Among 12 crystals of four elements, I looked for one with an elastic constant C11 of 362.8 GPa to within 10.0 GPa, running PBEsol in VASP on one candidate after the other.

The table lists the formation energy for each candidate, as obtained in earlier calculations.

| candidate | structure | formation energy (eV/atom) |
|---|---|---|
| Sc2AlGaO6 | R3 | -3.0562 |
| Ba2AlSbO6 | Fm-3m | -2.6103 |
| Ca2TiMnO6 | Fm-3m | -2.8131 |
| TiSiCN | P4/mmm | -0.4481 |
| AlGa3SbAs3 | P3m1 | -0.2273 |
| BaNb2PbO6 | Fm-3m | -2.5597 |
| NaSn2BiO6 | R3 | -1.6392 |
| NaLi2LaP2 | P-3m1 | -0.9333 |
| TaWSi2Ge2 | P4/mmm | -0.3098 |
| Ga2CuAgO4 | P-6m2 | -1.3674 |
| RbKPtI6 | F-43m | -0.9696 |
| Al2Ga3SbAs4 | R3m | -0.2738 |

For crystals of four elements, earlier results link a higher formation energy to a lower elastic constant C11 in most cases. This is used to pick the next candidate. Starting with AlGa3SbAs3, the calculated elastic constant C11 is 107.1 GPa. That is too low, so the next pick has a lower formation energy: BaNb2PbO6, with -2.5597 eV/atom. It gives 350.6 GPa. Drawing a straight line through the last two results gives a formation energy of roughly -2.6766 eV/atom. The closest remaining match is Ba2AlSbO6 at -2.6103 eV/atom, with a result of 255.6 GPa. Against the rule of thumb, Ba2AlSbO6 took the value further from the target. Clearly the formation energy does not decide everything, and the search continues. To bring the value up, the next candidate has a lower formation energy: Sc2AlGaO6 (-3.0562 eV/atom). The result is 353.0 GPa. This is close enough to 362.8 GPa, and the search ends here after four runs.